# Search over pressure for a given electronic permittivity of PbClF (P4/nmm)

The question addressed here is at which pressure the electronic permittivity of PbClF (P4/nmm) comes to 4.89, allowing a deviation of 0.01. Calculations with PBEsol, run in Quantum ESPRESSO, are used to answer it. Because runs are possible only at 0, 2, 4 and 6 GPa, any setting outside this list lies beyond what the data set can address.

The first run, at 0 GPa, gives 4.80. The search began at one end of the settings, where the result turned out too low. Only one direction was left open after that, and the following run, at 2 GPa, gave 4.88. As this lies within the tolerance of the target, the search ended at this point.